# Searching among films with (001) faces for a prescribed ionisation energy

We search 12 films with (001) faces for one with an ionisation energy of 6.118 eV to within 0.200 eV, computing each candidate in turn with LAK in VASP 6.6.1. The crystal structures were relaxed beforehand with PBE.

Previous calculations provide the following values of band gap for the candidates:

```
candidate        crystal structure                     film  band gap (eV)
KBr(001)                 rock salt                   10.1 Å          4.853
Sc3Al2N5(001)                    –  11 Å, Al at the surface          0.860
Si(001)                    diamond         20.5 Å, H-capped          1.436
SrO(001)                 rock salt                   13.0 Å          2.742
Ca3Pb2Br10(001)                  –  11 Å, Pb at the surface          3.441
KClO4(001)                       –    7 Å, O at the surface          6.179
Y2Sc3N5(001)                     –   11 Å, Y at the surface          0.616
Ge(001)                    diamond         17.3 Å, H-capped          1.063
LuNbO4(001)                   P2_1                    5.3 Å          2.731
TlCl(001)                rock salt                   16.3 Å          3.060
SiO2(001)                 P4_12_12                    8.9 Å          3.987
KI(001)                  rock salt                   18.0 Å          4.393
```

For films with (001) faces, a higher ionisation energy has mostly been found together with a larger band gap, and the selection relies on this.

The search begins with KClO4(001). Its calculated ionisation energy is 7.926 eV. To lower the result, the search moves to a smaller band gap with KI(001) (4.393 eV), which gives 6.013 eV. After two runs, this crystal is identified as the one sought.